I search 14 crystals that contain thallium for an electronic permittivity of 2.759 ± 0.100, calculating one candidate after another with PBE in Quantum ESPRESSO. Earlier calculations supply the following band gaps for the candidates.

| candidate | structure | band gap (eV) |
|---|---|---|
| TlCl | Cmcm | 2.6 |
| CsTlBr2 | P-3m1 | 3.1 |
| KTlI2 | P-3m1 | 3.0 |
| KTlBr2 | P-3m1 | 3.2 |
| TlF3 | R-3c | 1.7 |
| Tl2SnF6 | P-3m1 | 4.4 |
| TlCl | rock salt | 2.5 |
| TlCl | zinc blende | 3.3 |
| Tl3I2Br | P-6m2 | 2.0 |
| K3TlCl4 | Pm-3m | 3.5 |
| CsTlHBr | P4mm | 1.8 |
| KTlCl2 | P-3m1 | 3.7 |
| TaTl3Se4 | I-43m | 2.3 |
| Tl2IBr | P4/mmm | 2.0 |

Among crystals that contain thallium, a larger band gap has mostly gone with a lower electronic permittivity in earlier results. This guides which candidate I try next.

First, KTlCl2: 3.047.

That is too high, so I turn to a crystal with a larger band gap: Tl2SnF6, at 4.4 eV. It gives 2.813.

That puts it within the tolerance of the target, so this is the crystal sought, found after two runs.